In this section, the strain along [100] under uniaxial stress was sought at which the uniaxial stress of MoSn2S6 (C2/m) reached -2.5 GPa to within 0.2 GPa. The runs were made with rev-vdW-DF2 in VASP 6.6.1. Calculations could be performed at -2, -1, +1 and +2 %, and at these settings alone.

A first run was made at -1 %. It gave -1.2 GPa.

The value obtained so far was too high. Since more stretching needs more tensile stress, the next run used -2 %, which gave -2.5 GPa. With this value inside the tolerance, the search was complete after two runs.